Calculations with PBE+U in VASP 6.6.1 search 12 crystals that contain lithium for a band gap on the k-point mesh of 3.7 eV, within 0.1 eV. One candidate is calculated at a time. Gaps under 0.1 eV are given as zero.

The formation energy of every candidate is known from earlier calculations. It is listed in the following table.

| candidate | structure | formation energy (eV/atom) |
|---|---|---|
| LiGa3Fe2O8 | Pmna | -2.094 |
| Sr2LiFe3O6 | Fmmm | -2.015 |
| KLi2MnO3 | Cmcm | -1.882 |
| LiMn3CoO8 | R-3m | -1.799 |
| Li2FeSiO4 | Pmn2_1 | -2.577 |
| Rb2LiFeF6 | R-3m | -2.981 |
| LiNi2SbO4 | P4/nmm | -1.488 |
| LiNiMo2O8 | C2/c | -1.849 |
| Li2V3MnO8 | P31c | -2.438 |
| Li2EuSi6O14 | C2 | -3.120 |
| Li5VNi4O10 | R-3m | -1.705 |
| LiCr2Te2O10 | C2/m | -1.595 |

For crystals that contain lithium, earlier results link a higher formation energy with a smaller band gap on the k-point mesh in most cases. The choice of the next candidate followed this rule.

The search begins with KLi2MnO3, which gives 1.0 eV.

This lies below the target. A lower formation energy is needed. Rb2LiFeF6 has -2.981 eV/atom and gives 3.7 eV.

This crystal is the one sought. The search needed two runs in total.